Calculations with PBE in GPAW 26.7.0 were used to find the biaxial strain in its plane at which the mean nearest-neighbour distance of VSnSe4 (single layer) is 2.5633 Å, within 0.0006 Å. The setting can only take the values -0.75, 0, +0.75 and +1.5 %.

A first run at 0 % yields 2.5593 Å. The value so far is too low. Since stretching a crystal usually moves its atoms apart, the next setting to try is +1.5 %, which gives 2.5676 Å. Fitting a line through the last two results puts the target near +0.72 %. I ran the nearest setting, +0.75 %: 2.5633 Å. The target was 2.5633 Å, and this result is within the tolerance, which ends the search.